Target: a pressure of −5.0 GPa for Ag2O (Pn-3m), within 0.2 GPa. Calculations with PBE in the unnamed code search over isotropic strain. The search is limited to runs at +0.6, +1.2, +1.8, +2.4 and +3 %.

A first calculation at +2.4 % yields −4.1 GPa.

It is known that compressing the lattice raises the pressure. With the current value too high, the next setting is +3 %, giving −4.9 GPa. The result lies within tolerance, and the search is complete after two runs.